## Finding the share of Ga replaced by Al at which GaInSbAs (P3m1) has a given lattice parameter a

Find the share of Ga replaced by Al for which the lattice parameter a of GaInSbAs (P3m1) equals 4.3591 Å, within 0.0010 Å. The calculations use PET-OMat-S and run in UPET 0.3.1. Calculations are available only at 0, 33.3, 66.7 and 100 %.

At 0 %, the first calculation gives 4.3858 Å.

The first run used a setting at one end of the range, and its value is too high. Only settings on one side remain. The next run uses 33.3 %. It gives 4.3765 Å.

By a linear estimate, the target is reached at about 96 %. We take 100 %, the nearest setting. The run gives 4.3591 Å.

That is within the tolerance, and no further run is needed.